rSCAN calculations in VASP 6.6.1 are used to identify, among 8 crystals of two elements, a crystal whose band gap equals 2.88 eV within 0.08 eV. One candidate is calculated at a time. The crystal structures had been relaxed beforehand with HSE06+D3. The candidates are listed below together with their known mean atomic masses.

| candidate | mean atomic mass (u) |
|---|---|
| CO2 (Pa-3) | 14.67 |
| Te2C (Pa-3) | 89.07 |
| SnI3 (R-3) | 124.85 |
| MoS2 (R3m) | 53.36 |
| SiI3 (R-3) | 102.20 |
| RuO4 (C2/c) | 33.01 |
| Se2C (Pa-3) | 56.65 |
| CS2 (Pa-3) | 25.38 |

In previous results for crystals of two elements, the mean atomic mass and the band gap tend to move in opposite directions, so a higher mean atomic mass is taken to indicate a smaller band gap when candidates are selected. The search begins with MoS2, for which a band gap of 1.09 eV is calculated. A lower mean atomic mass is sought next because the value is too low, and CO2, with a mean atomic mass of 14.67 u, gives 7.41 eV. Linear estimation based on the last two results indicates a mean atomic mass of roughly 42.40 u. The candidate nearest to this, RuO4 at 33.01 u, results in 2.89 eV. The target of 2.88 eV is thus met by this crystal, and no further candidates were examined.